At which biaxial strain in the (110) plane does Cu2HgGeS4 (I-42m) reach a mean nearest-neighbour distance of 2.2955 Å, within 0.0010 Å? This is answered with r2SCAN calculations in the unnamed code. Only the settings -3, -2, -1 and 0 % are available for calculation.

The search starts at 0 %, which gives 2.3045 Å.

The last result was too high. The relevant physical fact is that stretching a crystal usually moves its atoms apart. Accordingly, -1 % was chosen next. This run gave 2.2955 Å. This result matches the target of 2.2955 Å within the tolerance. The search ends here, after two runs.